## Tuning the in-plane stress of GaAl3N4 (P-43m) by biaxial strain in the (001) plane

For GaAl3N4 (P-43m), we look for the biaxial strain in the (001) plane that brings the in-plane stress to 5.125 GPa, allowing a tolerance of 0.600 GPa. Each run is a calculation with r2SCAN in VASP. It is worth stating the constraint explicitly: the only settings available for runs are -2, -1, +1 and +2 %.

The first run, at +1 %, gives 2.791 GPa. The value so far is too low. Since more stretching needs more tensile stress, the next setting should lie on the side this indicates, and so we take +2 %, which gives 5.399 GPa.

That lies within the tolerance of the target, so the search ends here. For exactly 5.125 GPa, interpolation between the runs gives a setting of about +1.89 %.